To find the pressure at which Sc2PCl (Fmmm) has a density of states near the Fermi level of 0.63 states/eV per atom (within 0.01 states/eV per atom), I ran a series of r2SCAN calculations with VASP 6.6.1. We can run the calculation at 0, 3, 6 and 9 GPa and at no other setting.

The search begins at 0 GPa, which gives 0.69 states/eV per atom.

The first run used the setting at the very end of the range, and its result was too high, so the search continued with the settings on the only side left, beginning with 6 GPa. It gave 0.59 states/eV per atom.

From a straight line through the last two runs, the target should be met at around 3.6 GPa. The closest setting is 3 GPa, and it gives 0.63 states/eV per atom.

That meets the target within the tolerance, so we can stop here.